**Choosing the biaxial strain in the (0001) plane for a set band gap in MgCl2 (R-3m)**

This search looks for the biaxial strain in the (0001) plane that gives MgCl2 (R-3m) a band gap of 5.99 eV ± 0.02 eV. The runs are made with MS2 in GPAW. The crystal structures used here were relaxed beforehand with PBE+D3(BJ). The available settings are limited to 0, +1, +2 and +3 %.

At +1 %, the first calculation gives 6.28 eV. The result lies above the target. The direction is not yet known from a single run. A second run at +3 % gives 5.98 eV. This is within the tolerance. The search ends. Interpolation between the runs puts exactly 5.99 eV at about +2.93 %.